## Density of BaMg2Sb2 (P-3m1) as a function of share of Sb replaced by As

The task is to find the share of Sb replaced by As at which the density of BaMg2Sb2 (P-3m1) reaches 4.444 g/cm³, within 0.010 g/cm³. PBEsol calculations in VASP provide the answer. The available runs cover 0, 25, 50, 75 and 100 % and no settings in between.

Starting at 75 %, the result is 4.306 g/cm³.

That is too low, and one run does not show which way to go, so the second run uses 25 %. It gives 4.447 g/cm³.

This meets the target: 25 % gives 4.447 g/cm³, after two runs.